Searching films with (0001) faces for a target electron affinity

This search goes through 9 films with (0001) faces to find one with an electron affinity of 4.4 eV within 0.1 eV. Candidates are calculated one by one using PBE+D3 in CP2K 2026.2. Structure relaxation was done beforehand, using PBEsol. From earlier calculations we already know the band gap of every candidate. The values are collected here:

| candidate | crystal structure | film | band gap (eV) |
|---|---|---|---|
| Al2O3(0001) | R-3c | 4.3 Å | 3.52 |
| Ge3N4(0001) | P6_3/m | 7.7 Å | 0.80 |
| Ga2O3(0001) | R-3c | 6.7 Å | 3.14 |
| GaInO3(0001) | R-3 | 14.1 Å | 1.78 |
| CdSnO3(0001) | R-3 | 15.0 Å | 1.51 |
| La2O3(0001) | P-3m1 | 12.1 Å | 4.08 |
| In2O3(0001) | R-3c | 4.9 Å | 1.27 |
| GeO2(0001) | P3_221 | 9.5 Å | 3.39 |
| InCu3O2(0001) | R-3m | 6.5 Å | 0.91 |

The choice is guided by what earlier results show for films with (0001) faces: where the band gap is larger, the electron affinity is mostly smaller.

Our first candidate, Al2O3(0001), gives an electron affinity of 2.1 eV.

The value is below the target, so we go to a smaller band gap. In2O3(0001), with 1.27 eV, gives 4.4 eV.

That matches the target within the tolerance, and the search ends with this crystal.